The target is a mean nearest-neighbour distance of 2.9111 Å for GaGe2BiTe5 (P3m1), with a tolerance of 0.0030 Å. The setting varied is the biaxial strain in the (0001) plane. Each run uses rev-vdW-DF2 in VASP 6.6.1. Calculations are available only at -4.5, -3, -1.5 and 0 %.

The first run is at 0 %. It gives 2.9426 Å. A result that is too high calls for a change of setting. The change is chosen because stretching a crystal usually moves its atoms apart. −1.5 % is taken next. It yields 2.9267 Å.

By a straight line through the last two results, the target lies at about −3.0 %. Of the available settings, −3 % is nearest. It yields 2.9110 Å. This value is close enough to the target. The search is complete.

The runs described above are listed below in the order in which they were made.

\begin{tabular}{lr}
\hline
strain (\%) & mean nearest-neighbour distance (Å) \\
\hline
0 & 2.9426 \\
-1.5 & 2.9267 \\
-3 & 2.9110 \\
\hline
\end{tabular}